# Dependence of the strain normal to the plane of Ge3Sb2Te3S3 (Cm) on biaxial strain in the (100) plane

We sought the biaxial strain in the (100) plane at which the strain normal to the plane of Ge3Sb2Te3S3 (Cm) reaches 0.9 % within 0.1 %, using r2SCAN calculations in VASP 6.6.1. Calculations are available only at the following settings: -1.5, -0.75, +0.75 and +1.5 %.

The first setting, +1.5 %, gives a value of -1.0 %. It is known that a crystal that is stretched in a plane usually gets thinner across it. As the value so far was too low, the search moved to +0.75 %, where the result was -0.5 %. The straight line through the last two points meets the target at roughly -1.35 %. We therefore ran -1.5 %, the nearest available setting, and obtained 0.9 %. The result is within the tolerance, so no further runs were required.